# Which of the films that contain calcium has the wanted work function

Sought is a crystal among 11 films that contain calcium whose work function lies within 0.070 eV of 2.685 eV. Calculations use PBE in the unnamed code, one candidate after another.

For each candidate, earlier calculations provide the mean nearest-neighbour distance:

```
candidate         crystal structure                    film  mean nearest-neighbour distance (Å)
CaAg4Bi2(10-10)                R-3m                   5.6 Å                               2.9402
BaCaSb4(010)                      –  9 Å, Ba at the surface                               3.0417
CaEu(11-20)                 WC type                   9.7 Å                               3.8620
CaSi2(11-20)                   R-3m                   3.9 Å                               2.5224
BaCaZr2Si4(010)                   –  8 Å, Ba at the surface                               2.6695
CaLaCu4Ge4(010)                C2/m                   6.3 Å                               2.5660
Ca2InN(001)                    Cmcm                   5.0 Å                               2.4817
Ca3Cu2Cl2O4(101)             I4/mmm                   3.8 Å                               2.1830
CaCoCu4O6(100)                    –  8 Å, Ca at the surface                               1.9225
CaLaZr2Si4(010)                   –  8 Å, La at the surface                               2.6468
CaMn5S6(100)                   C2/m                  16.6 Å                               2.4965
```

For films that contain calcium, earlier results suggest that a larger mean nearest-neighbour distance mostly comes with a smaller work function. The candidates are picked with this in mind.

Candidate one, CaMn5S6(100), has a work function of 4.513 eV. The result lies above the target, so CaEu(11-20), whose mean nearest-neighbour distance is larger at 3.8620 Å, is tried. It gives 2.682 eV. This is the crystal that was looked for, so the search ends here.